## Dependence of the lattice parameter a of Ba3ZnP2S (P4/mmm) on pressure

Target: lattice parameter a of Ba3ZnP2S (P4/mmm) equal to 4.634 Å ± 0.003 Å, varying the pressure. Method: PBE, run in Quantum ESPRESSO. Calculations are available only at the following settings: 0, 0.5, 1 and 1.5 GPa.

A first calculation at 0 GPa returns 4.658 Å.

The setting 0.5 GPa is chosen next, since the value so far is too high and pressure usually shortens the lattice parameters. The calculation at 0.5 GPa gives 4.634 Å.

The deviation from 4.634 Å is within the tolerance. The search is complete after two runs.